Search for a target electronic permittivity among crystals of three elements

Which of 9 crystals of three elements has an electronic permittivity of 7.736, to within 0.080? The electronic permittivity is obtained candidate by candidate from PBEsol calculations in VASP.

The minimum direct gap of every candidate is known from earlier calculations and is given in the following table.

```
candidate         minimum direct gap (eV)
LiNO3 (R-3c)                         3.39
Rb2SiF6 (Fm-3m)                      7.27
LiBeN (P2_1/c)                       2.82
Ca2ZrO4 (I4/mmm)                     3.33
CsAgCl2 (Cmcm)                       2.63
SrZrO3 (P4/mbm)                      3.38
ZnSiO3 (R3c)                         3.67
Sc2Ge2O7 (C2/m)                      4.40
NaYbTe2 (R-3m)                       2.25
```

Among crystals of three elements, a larger minimum direct gap has in earlier results mostly gone together with a lower electronic permittivity, and the selection follows this relation. Calculated first, Ca2ZrO4 has an electronic permittivity of 4.301. The value lies below the target. The search therefore moves to CsAgCl2, with a smaller minimum direct gap of 2.63 eV, and obtains 3.495. With CsAgCl2, the result moves away from the target, which shows that the minimum direct gap is not all that counts. The search is continued. As the result falls short of the target, the next candidate has a smaller minimum direct gap. This is NaYbTe2, at 2.25 eV, which gives 7.748. This crystal thus meets the target of 7.736 within the tolerance and ends the search after three runs.